The biaxial strain in the (010) plane at which the volume per atom of CoPt3Si3Ge (Pm) reaches 14.825 Å³, within 0.002 Å³, was sought by calculations at the SevenNet-0 level with SevenNet 0.13.0. Calculations can be performed only at the following settings: -2, -1, 0, +1 and +2 %.

The starting point was 0 %, for which 14.800 Å³ was found. A value that is too low has been obtained up to this point. Since stretching a crystal usually gives it more volume, the setting +1 % is selected next, and the result is 14.821 Å³. Although the change was in the right direction, it was insufficient. A run at +2 %, further on, yielded 14.826 Å³. The tolerance is met, and the search is concluded with three runs in total.

All runs described above are listed in the table below in the order in which they were performed.

```
strain (%),volume per atom (Å³)
0,14.800
1,14.821
2,14.826
```